# Adjustment of biaxial strain in the (100) plane for a prescribed lattice thermal conductivity at 300 K of CuSbS2 (Pnma)

Sought: the biaxial strain in the (100) plane that gives CuSbS2 (Pnma) a lattice thermal conductivity at 300 K of 2.97 W/(m K), within 0.06 W/(m K). All runs were made with PET-OMat-S+D3(BJ) in UPET 0.3.1. No settings other than -2.4, -1.2, 0, +1.2 and +2.4 % were considered in the calculations.

The search is started at 0 %, where 3.33 W/(m K) is obtained. The value is too high. Since one run does not show which way to go, a second run is made at -1.2 %. It gives 3.61 W/(m K).

The last two runs, joined by a straight line, place the target at about +1.5 %. At +1.2 %, the nearest setting available, 2.95 W/(m K) is obtained. This value lies within the tolerance, so the search was concluded after three runs.